## Screening crystals of the Cu3Au type for a given Fermi velocity

Question: which of 12 crystals of the Cu3Au type reaches a Fermi velocity of 4.83 ×10⁵ m/s, within 0.20 ×10⁵ m/s? Candidates are taken one by one and calculated with PBEsol in FLEUR MaX-R8.1. These values rest on structures relaxed earlier with PBE.

For every candidate the mean atomic mass is known in advance. It is given in the table below.

| candidate | mean atomic mass (u) |
|---|---|
| TaIr3 | 189.4 |
| Ni3Ge | 62.2 |
| CuAu3 | 163.6 |
| LaIn3 | 120.8 |
| HfIr3 | 188.8 |
| Ni3Si | 51.0 |
| Ni3Sn | 73.7 |
| MnPt3 | 160.0 |
| Ti3Sn | 65.6 |
| NbRu3 | 99.0 |
| NiW3 | 152.6 |
| Co3Ru | 69.5 |

The choice is guided by a trend seen earlier for crystals of the Cu3Au type. Those with a higher mean atomic mass mostly show a higher Fermi velocity. Candidate 1 is Co3Ru. The calculation gives 2.73 ×10⁵ m/s. The value falls short, so the next choice is LaIn3, with a higher mean atomic mass of 120.8 u. It comes out at 5.94 ×10⁵ m/s. A linear estimate through the last two points gives a mean atomic mass of about 103.1 u. The remaining crystal closest to that is NbRu3, at 99.0 u. It comes out at 4.76 ×10⁵ m/s. That matches the target 4.83 ×10⁵ m/s within the tolerance, and the search ends after three runs.